The biaxial strain in the (001) plane that gives CdO (rock salt) a chosen in-plane stress

This entry finds the biaxial strain in the (001) plane at which the in-plane stress of CdO (rock salt) reaches 1.5 GPa, within 0.3 GPa. Calculations with PET-OMat-S in UPET supply each value. Only the settings -2, -1, +1 and +2 % are available for this search.

A first run at −1 % returns −1.8 GPa. So far the result is too low, and more stretching needs more tensile stress. The next run therefore uses +1 % and yields 1.5 GPa. This meets the target of 1.5 GPa within the tolerance, so no further run follows.